At which biaxial strain in the (111) plane does the strain normal to the plane of SrO (rock salt) come to -1.1 %, within 0.1 %? This is answered with rigid-ion Morse in LAMMPS. The available runs are limited to -1, -0.5, +0.5 and +1 %.

The first setting is +0.5 %. It gives -0.5 %. The result so far is too high. Since a crystal that is stretched in a plane usually gets thinner across it, the next setting is +1 %. It gives -1.0 %. This lies close enough to the target of -1.1 %. The search stops after two runs.